### Biaxial strain in the (001) plane as a handle on the density of ThSn3 (Cu3Au type)

So, for ThSn3 (Cu3Au type), we're looking for the biaxial strain in the (001) plane where the density comes out at 9.231 g/cm³, within 0.007 g/cm³. Each run is an r2SCAN calculation in the unnamed code. Our options for the calculation are -3, -2, -1 and 0 %. Any answer has to be one of these.

First we try 0 %, which gives 9.156 g/cm³.

So far the result is too low. We know that stretching a crystal usually lowers its density. That points us to -2 %, which comes out at 9.229 g/cm³. That is within the tolerance, so we stop.